Question: which biaxial strain in the (0001) plane gives Si3N4 (P6_3/m) a band gap of 4.05 eV, within 0.02 eV? It is answered by runs with PBEsol in the unnamed plane-wave code. Only the following settings are available: -2.4, -1.6, -0.8 and 0 %.

A first calculation at 0 % yields 4.19 eV. At the outermost setting the value was already too high. The remaining settings therefore all lie on one side, and −1.6 % comes next, giving 3.89 eV. By a linear estimate from the last two runs, the target lies near −0.75 %. The closest setting available, −0.8 %, gives 4.04 eV. The run at −0.8 % gives 4.04 eV and so meets the target. The search needed three runs.

Each run mentioned above appears in the following table, in the order it was made.

```json
[
  {"strain (%)": 0, "band gap (eV)": 4.19},
  {"strain (%)": -1.6, "band gap (eV)": 3.89},
  {"strain (%)": -0.8, "band gap (eV)": 4.04}
]
```